The question is which of 14 crystals of three elements has an effective hole mass of 1.6 mₑ, within 0.1 mₑ. The effective hole mass is calculated for one candidate at a time with r2SCAN in VASP. Prior to these calculations, the structures were relaxed with PBE. Values of band gap, known for each candidate from previous calculations, are summarised in the following table.

```
candidate         band gap (eV)
Cd7Se2S5 (R3m)              1.0
Mg3ZnSe4 (Cm)               2.6
Li4AgCl5 (R-3m)             3.7
HfGe3O8 (Immm)              1.9
LaLuO3 (I4/mcm)             3.5
ZnSnO2 (P3m1)               0.7
Y6MoO12 (R-3)               2.6
HfTiO4 (P-42_1m)            2.7
Ba2I2O (Cmmm)               3.1
Al8P7N (R3m)                1.1
TiBi2S6 (Fdd2)              1.4
B4P3N (Pmm2)                0.9
ScInO3 (R-3c)               2.4
YGaO3 (R-3c)                4.4
```

Earlier results for crystals of three elements show that those with a larger band gap mostly have a larger effective hole mass. This was used to guide the choice of candidates.

The first candidate is Y6MoO12, for which 2.3 mₑ is obtained. The value lies above the target, and a candidate with a smaller band gap is taken: TiBi2S6 (1.4 eV), which gives 0.8 mₑ. The linear estimate from the last two results is a band gap of about 2.0 eV. The remaining candidate nearest to that is HfGe3O8, at 1.9 eV, and it gave 1.6 mₑ. This crystal matches the target of 1.6 mₑ within the tolerance and is taken as the result of the search.